# Screening crystals that contain boron by heat capacity at 300 K

Among 10 crystals that contain boron, we look for one with a heat capacity at 300 K of 18.0 J/(K·mol of atoms), to within 0.2 J/(K·mol of atoms). Candidates are calculated one after another with r2SCAN in VASP.

Earlier calculations give the volume per atom of each candidate:

```
candidate,volume per atom (Å³)
Ga3BN4 (P-43m),9.8
AlB2 (P6/mmm),8.4
B2SbAs (R3m),16.0
GaB3N4 (P-43m),7.2
Zr2AlB6 (R-3m),9.8
GaBN2 (P-4m2),8.4
BN (zinc blende),5.9
B3SbAsP (Cm),14.3
ZrB2 (P6/mmm),10.3
ZrAl2B6 (R-3m),9.3
```

Among crystals that contain boron, a larger volume per atom mostly goes with a higher heat capacity at 300 K, as earlier results show. The search uses this to pick candidates.

The calculation for Zr2AlB6, the first candidate, gives 16.4 J/(K·mol of atoms).

The value falls short of the target. A crystal with a larger volume per atom is next, ZrB2 with 10.3 Å³, and it gives 16.2 J/(K·mol of atoms).

The result for ZrB2 moved away from the target, against the rule of thumb. So the volume per atom is not all that counts, and the search goes on. To raise the value, a crystal with a larger volume per atom is taken: B3SbAsP, at 14.3 Å³. Its result is 16.9 J/(K·mol of atoms).

The result is too low. With a larger volume per atom of 16.0 Å³, B2SbAs is next and gives 18.1 J/(K·mol of atoms).

Its value matches the target of 18.0 J/(K·mol of atoms) within the tolerance, so this is the crystal we were looking for.